Among 12 crystals with the cubic perovskite structure that contain oxygen, we search for one with a density of 6.883 g/cm³ within 0.200 g/cm³, calculating each candidate separately with PBEsol+U in VASP 6.6.1.

The mean atomic mass is already known for each candidate and is listed in the table below.

| candidate | mean atomic mass (u) |
|---|---|
| CaTiO3 | 27 |
| BaSnO3 | 61 |
| CrPbO3 | 61 |
| LuVO3 | 55 |
| PbTiO3 | 61 |
| CaMoO3 | 37 |
| BaTiO3 | 47 |
| HfPbO3 | 87 |
| SrMoO3 | 46 |
| SrTiO3 | 37 |
| LaVO3 | 48 |
| MoPbO3 | 70 |

Earlier results for crystals with the cubic perovskite structure that contain oxygen show that those with a higher mean atomic mass mostly have a higher density. This was used to guide the choice of the next candidate.

The first candidate is CrPbO3, and its density comes out as 8.948 g/cm³. Because this is too high, we move to a lower mean atomic mass and calculate SrMoO3, whose mean atomic mass is 46 u. This gives 6.170 g/cm³. A straight line through the last two results suggests a mean atomic mass near 50 u. Of those remaining, LaVO3 (48 u) is closest, and it gives 6.971 g/cm³. The result matches the target of 6.883 g/cm³ within the tolerance, so this crystal is the one sought.